To find which of 12 films that contain silicon reaches a work function of 2.15 eV within 0.08 eV, the candidates are calculated one after another with SIESTA at the LDA level. The table below lists the mean nearest-neighbour distance of each candidate, taken from earlier calculations.

```
candidate        crystal structure                     film  mean nearest-neighbour distance (Å)
Cu3Si(100)                       –   7 Å, Cu at the surface                               2.4209
CoNi3Si4(001)                    –  11 Å, Co at the surface                               2.2369
CaPd2Si2(100)               I4/mmm                    6.2 Å                               2.4969
Ti3Si2Ge10(001)                  –  11 Å, Si at the surface                               2.5615
BaSi(001)                     Cmcm                   22.5 Å                               2.8683
CaSiGe(11-20)                  R3m                    7.8 Å                               2.5730
Cu3Ag3Si2(100)                   –   7 Å, Ag at the surface                               2.4649
Cu3Au3Si2(100)                   –   7 Å, Au at the surface                               2.4721
PdSi(110)                   P4/nmm                    9.6 Å                               2.4194
Zn3Cu3Si2(100)                   –   7 Å, Zn at the surface                               2.4725
NiSi(001)                    P2_13                    8.9 Å                               2.2934
Zr9Ga2Si4(100)                   –  11 Å, Ga at the surface                               2.6413
```

Since earlier results for films that contain silicon show that those with a larger mean nearest-neighbour distance mostly have a smaller work function, the mean nearest-neighbour distance of each candidate offered a guide to where its work function would lie.

The first candidate is Cu3Ag3Si2(100), whose work function comes out as 4.81 eV. Too high a result leads next to BaSi(001), whose mean nearest-neighbour distance of 2.8683 Å is larger, and the calculation gives 2.17 eV. This value matches the target of 2.15 eV within the tolerance, so this crystal is the one sought.